Consider SmPtSi3 (I4mm). Calculations with PBE in VASP 6.6.1 are used to find the biaxial strain in the (001) plane at which its volume per atom equals 17.85 Å³, to within 0.02 Å³. Only the settings -1.5, -1, -0.5 and 0 % are open to calculation, so the search proceeds over this list alone.

A first calculation at 0 % yields 18.03 Å³.

At this stage the value is too high. It is known that stretching a crystal usually gives it more volume, and so the setting −1 % should bring the value closer to the target. The run gives 17.84 Å³. This is within the tolerance of the target, so the search ends here.